### Selection among crystals that contain platinum by mean nearest-neighbour distance

The target is a mean nearest-neighbour distance of 2.5835 Å, within 0.0100 Å. The candidates are 12 crystals that contain platinum. One candidate at a time is calculated with PET-MAD-S 1.6 in UPET. The candidates and their known mean atomic masses are listed below.

```
candidate     structure  mean atomic mass (u)
PtSnTe4            Imma                   137
PtIrGe2          Pmc2_1                   133
PtWGe2          Heusler                   131
HfPt               Cmcm                   187
Cu2AgPt            Pmm2                   108
Ag3Pt            I4/mmm                   130
YInPt2As         P4/nmm                   134
InPtSn     half-Heusler                   143
KYPt2Bi2           Pmm2                   156
YPt2SnP          P4/nmm                   126
PtAs          NiAs type                   135
PtBi          NiAs type                   202
```

Earlier results for crystals that contain platinum show a trend. Those with a higher mean atomic mass mostly have a larger mean nearest-neighbour distance. This guides the choice of candidate.

The calculation for PtWGe2 comes first. Its mean nearest-neighbour distance is 2.6934 Å. The target is lower. Hence Cu2AgPt is tried, whose mean atomic mass is lower at 108 u. Its value is 2.5878 Å. The crystal matches the target within the tolerance. No further candidates are needed.